## Tuning the volume per atom of Rh6GePb (P-6m2) by biaxial strain in the (0001) plane

Calculations with PBE in Quantum ESPRESSO determine the biaxial strain in the (0001) plane at which the volume per atom of Rh6GePb (P-6m2) comes to 15.07 Å³, within 0.03 Å³. The available settings are limited to -1.2, 0, +1.2 and +2.4 %.

Starting at 0 % gives a value of 15.27 Å³. So far the value was too high. The next setting, -1.2 %, lies on the side indicated by the fact that stretching a crystal usually gives it more volume. Its result was 15.05 Å³. The target of 15.07 Å³ is met within the tolerance, and the search is complete.